## A screen of crystals of space group R3m for a chosen shear modulus

This search covered 8 crystals of space group R3m and sought a shear modulus of 59 GPa, within 1 GPa. Each candidate was calculated individually with EAM using LAMMPS.

Prior calculations supplied the volume per atom for the candidates, which is tabulated as follows.

| candidate | volume per atom (Å³) |
|---|---|
| Co2Cu4Pt | 12.033 |
| Fe2CoPd | 12.519 |
| Al2Cu2Ag | 15.005 |
| CoCuPt2 | 13.230 |
| Co2Ni3Cu2 | 11.227 |
| Al3CoNi | 13.140 |
| Al2CuAg2 | 15.964 |
| CoNi3Pd4 | 13.184 |

For crystals of space group R3m, earlier results indicated that the shear modulus was mostly lower when the volume per atom was larger. The choice of candidates followed this trend. We began with Al3CoNi, which gave 61 GPa. The value lay above the target, and the search moved to a larger volume per atom. The candidate CoCuPt2, with a volume per atom of 13.230 Å³, gave 59 GPa. The search among crystals ended here, as this candidate matched the target within the tolerance.